To answer at which share of Lu replaced by Sc the density of Lu2AlGaO6 (R3) reaches 5.8 g/cm³ within 0.2 g/cm³, runs with PBE in VASP 6.6.1 are carried out. Only the settings 0, 25, 50, 75 and 100 % were available for the runs.

First, 100 % is tried, giving 4.4 g/cm³. Because the opening run already used the outermost setting and came out too low, the search could move in one direction only. The next run used 50 %, with the result 6.3 g/cm³. The target lies between the results at 50 % and 100 %, so the next run is at 75 %, between the two. It gives 5.4 g/cm³. Neither of the adjacent settings 50 % and 75 % meets the tolerance, although the target of 5.8 g/cm³ lies between their results. The closest result belongs to 75 %, with 5.4 g/cm³. A linear estimate between the two puts the crossing at roughly 64 %.